We look for the biaxial strain in the (0001) plane that gives PbSb2Te4 (R-3m) a density of 6.769 g/cm³, within 0.010 g/cm³. Each run is a rev-vdW-DF2 calculation in Quantum ESPRESSO. Pick the setting from this list: 0, +1.5, +3 and +4.5 %. Other values cannot be run.

First we calculate at 0 %. This gives 6.860 g/cm³. So far the result is too high. We use a known fact here: stretching a crystal usually lowers its density. This points to +3 %, which gives 6.687 g/cm³. A linear estimate from the last two runs gives about +1.6 %. The nearest setting available is +1.5 %. There we get 6.772 g/cm³. This is close enough to 6.769 g/cm³. We stop after three runs.